To find which of 15 crystals of space group P3m1 reaches a mean nearest-neighbour distance of 2.542 Å within 0.030 Å, the candidates are calculated one after another with VASP 6.6.1 at the rev-vdW-DF2 level.

Each candidate's mean atomic mass, known from the outset, is collected in the table that follows.

| candidate | mean atomic mass (u) |
|---|---|
| AlB2PN2 | 17.93 |
| PtMo2Te4Se2 | 117.26 |
| Hf2TiTa2Se10 | 103.76 |
| ZrSn2Se4S2 | 78.74 |
| GePbCO | 76.96 |
| Zr2Sn2Se7S | 83.73 |
| Zr2Mo2Te5Se3 | 104.11 |
| Ta2Mo2Se7S | 94.89 |
| HgGe2SnTe5 | 122.51 |
| NbMo2Te4Se2 | 105.91 |
| NbPt2Te3Se3 | 122.53 |
| SiGe2C | 46.34 |
| Al4B2Sb3N3 | 44.74 |
| CrPCl | 39.47 |
| TaW3SeS7 | 86.32 |

For crystals of space group P3m1, earlier results show that the mean atomic mass and the mean nearest-neighbour distance mostly rise together, with a higher mean atomic mass usually coinciding with a larger mean nearest-neighbour distance, and the search made use of this. Calculated first, AlB2PN2 has a mean nearest-neighbour distance of 1.726 Å. Because the last value is too low, Ta2Mo2Se7S is chosen next for its higher mean atomic mass of 94.89 u, yielding 2.551 Å. This crystal is therefore the one that was sought, and the search ended there.